Finding the pressure that gives Ti2CO2 (I-4m2) a chosen mean nearest-neighbour distance

This search looks for the pressure that gives Ti2CO2 (I-4m2) a mean nearest-neighbour distance of 1.8744 Å, to within 0.0005 Å. Each run is a PBE calculation in VASP. The possible settings are 0, 2, 4 and 8 GPa. Values between them were not calculated.

At 2 GPa, the first result is 1.8820 Å. The result so far was too high. Since pressure usually brings the atoms closer together, the next run used 8 GPa. It gave 1.8741 Å. This is close enough to the target. The search took two runs in all.